At which pressure does the maximum zone-centre phonon frequency without LO shift of ZnCd5SeS5 (P3m1) come to 288 cm⁻¹, within 1 cm⁻¹? The question is addressed by calculations with PBE, carried out in the unnamed plane-wave code. Calculations are available only at 0, 0.5, 1 and 1.5 GPa, so the question can be answered only for these settings.

A first calculation is made at 0 GPa and gives 284 cm⁻¹.

Because the opening run at the extreme end of the range already produced a value below the target, the search could move in one direction only. At 1 GPa the result was 292 cm⁻¹.

From a straight line through the latest two points, the target is expected at about 0.50 GPa. The next run therefore uses 0.5 GPa, the closest available setting, and yields 288 cm⁻¹.

That value is acceptable, and the search is complete.